Which of 11 films with (100) faces that contain tellurium has an ionisation energy of 5.5 eV, within 0.1 eV? To find out, I calculated the ionisation energy with PBEsol in VASP 6.6.1 for one candidate after another.

Each candidate's band gap is known from earlier calculations and is given in the following table.

```
candidate           crystal structure    film  band gap (eV)
Pb4TeSe2S(100)                 I4/mmm   9.2 Å          0.342
NbBiTe4(100)                   Pmn2_1   3.8 Å          1.483
Pb3TeSeS(100)                    I4mm   4.4 Å          1.317
SnPb2TeSe2(100)                  Imm2   4.4 Å          0.969
Zn5TeS4(100)                    I-4m2   7.8 Å          1.424
Ge2Sb2Te5(100)                    P-1  10.2 Å          0.179
Cd2TeSe(100)                   Pmn2_1   4.4 Å          2.212
Ag2SnTe3(100)                    Imm2   4.6 Å          0.647
CdCu2SiTe4(100)                 I-42m  15.2 Å          0.613
In2TeS(100)                    Pmn2_1   6.3 Å          0.199
In2CuAgTe2Se2(100)                 C2  12.2 Å          0.643
```

In my earlier results for films with (100) faces that contain tellurium, those with a larger band gap mostly also have a higher ionisation energy. I used this to guide the choice, but only within films with (100) faces that contain tellurium.

1. First I calculated In2CuAgTe2Se2(100) and got 5.0 eV.
2. The result was below the target, so the next run was Zn5TeS4(100), with its larger band gap of 1.424 eV. It gave 5.1 eV.
3. That is too low, so I moved to a crystal with a larger band gap: Cd2TeSe(100), at 2.212 eV. It gave 5.7 eV.
4. The value lies above the target, so I went on to NbBiTe4(100), whose band gap is smaller (1.483 eV). It gave 5.5 eV.

That matches the target of 5.5 eV within the tolerance, which makes this crystal the one sought. The search took four runs.